The search covers 14 crystals of space group Cmmm that contain bromine. The goal is a density of 2.21 g/cm³, within 0.30 g/cm³. One by one, candidates get a PBE calculation in VASP. One property is known from the start: the mean atomic mass. The table lists it for every candidate.

\begin{tabular}{lr}
\hline
candidate & mean atomic mass (u) \\
\hline
Br & 79.90 \\
SbSeBr3 & 88.09 \\
K4Br3 & 56.59 \\
Dy3Br & 141.85 \\
WBr4Cl2 & 82.05 \\
Zr2Br3Cl & 76.27 \\
Hf3Br2 & 139.06 \\
Si3Br & 41.04 \\
Hf4Br & 158.77 \\
KBe2Br & 34.26 \\
HfBr & 129.20 \\
K4TeBr2 & 63.40 \\
TlBr3 & 111.02 \\
CaZnBr4 & 70.85 \\
\hline
\end{tabular}

The choice follows a trend seen in earlier results for crystals of space group Cmmm that contain bromine. In these crystals, the density mostly rises with the mean atomic mass. A higher mean atomic mass usually means a higher density. We start with SbSeBr3. The result is 3.52 g/cm³. The result is above the target. We turn to a crystal with a lower mean atomic mass: CaZnBr4, at 70.85 u. Its result is 3.90 g/cm³. The rule of thumb fails for CaZnBr4. Its result lies further off. Clearly the mean atomic mass is not the only factor, so the search goes on. To bring the value down, we need a lower mean atomic mass. K4Br3 has 56.59 u and gives 1.63 g/cm³. A straight line through the last two results puts the target at a mean atomic mass of about 60.23 u. Of the crystals left, K4TeBr2 comes closest, at 63.40 u. It gives 2.31 g/cm³. So the search has found its crystal. It took four runs.